Si3Ge2SnN8 (Pm): finding the pressure that gives the wanted lattice parameter a

I wanted the pressure at which Si3Ge2SnN8 (Pm) has a lattice parameter a of 7.392 Å, to within 0.020 Å. To find it, I ran PBEsol in VASP 6.6.1. Runs are possible at 0, 5, 10 and 15 GPa and at no other settings.

I began with 0 GPa and got 7.844 Å. The result so far is too high. Since pressure usually shortens the lattice parameters, I moved to 10 GPa, which gives 7.582 Å. From a linear estimate over the last two runs, the target should be near 17.3 GPa. The nearest setting I can use is 15 GPa: 7.404 Å. This lies within the tolerance, which ends the search after three runs.